Among 9 crystals that contain tin, the workflow searches for one with a melting point of 970.2 K within 10.0 K. The melting point is obtained from PBEsol calculations in Quantum ESPRESSO, one candidate at a time. Melting points come from a machine-learned potential, with a correction to PBEsol.

Earlier calculations provide the formation energy for every candidate, as shown in the following table.

| candidate | structure | formation energy (eV/atom) |
|---|---|---|
| Cu2ZnSnS4 | I-42m | −0.4907 |
| Cu2HgSnSe4 | I-42m | −0.2520 |
| Cu2ZnSnSe4 | I-42m | −0.3595 |
| SnTe | rock salt | −0.2980 |
| ZnSnAs2 | I-42d | −0.1475 |
| CdSnAs2 | I-42d | −0.0873 |
| Pd3Sn | Cu3Au type | −0.5470 |
| CdCu2SnSe4 | I-42m | −0.3352 |
| Ag2HgSnSe4 | I-42m | −0.2011 |

The choice of candidates is guided by earlier results for crystals that contain tin: there, a higher formation energy mostly comes with a lower melting point. The search begins with ZnSnAs2, which gives 759.0 K. Since the value is too low, a candidate with a lower formation energy is chosen next. This is Cu2HgSnSe4, whose formation energy is −0.2520 eV/atom, and its result is 696.9 K. Contrary to the rule of thumb, Cu2HgSnSe4 lies further from the target than the previous candidate. This shows that the formation energy is not the only factor, and the search goes on. Since the value is too low, a candidate with a lower formation energy is chosen next. This is Cu2ZnSnSe4, whose formation energy is −0.3595 eV/atom, and its result is 781.5 K. Because the value is too low, the search turns to Cu2ZnSnS4, which has a lower formation energy (−0.4907 eV/atom). The calculation gives 979.0 K. The search is complete after four runs, because this crystal matches the target within the tolerance.